Finding the biaxial strain in the (001) plane that gives Ta7NbC8 (C2/m) a target mean nearest-neighbour distance

The goal is the biaxial strain in the (001) plane that brings the mean nearest-neighbour distance of Ta7NbC8 (C2/m) to 2.241 Å, within 0.001 Å. We calculate with PET-OMat-S in UPET. The data set contains runs at -1, 0, +1 and +2 % only.

Starting at 0 %, the calculation gives 2.233 Å.

So far the result is too low. Because stretching a crystal usually moves its atoms apart, the next run uses +1 % and obtains 2.238 Å.

From a linear estimate through the last two points, the target lies near +1.6 %. We take +2 %, the nearest setting, and get 2.241 Å.

The target, 2.241 Å, is reached within the tolerance, and the search stops.